Calculations with PET-OMAD-S in UPET 0.3.1 were run to find the biaxial strain in the (001) plane that brought the volume per atom of AlGa2As3 (Imm2) to 23.07 Å³ within 0.03 Å³. Runs were restricted to -1.5, -0.75, 0, +0.75 and +1.5 %.

The search started at 0 %, which gave 22.80 Å³.

It was known that stretching a crystal usually gives it more volume. As the current value was too low, the search moved to +1.5 %, which gave 23.14 Å³.

Since the results at 0 % and +1.5 % bracketed the target, the next run was at +0.75 %, between them. This gave 22.97 Å³.

Although 23.07 Å³ fell between the results for +0.75 % and +1.5 %, neither was within the tolerance, and these two settings were adjacent. The closest run was +1.5 %, which gave 23.14 Å³. By linear interpolation, the target corresponded to about +1.19 %.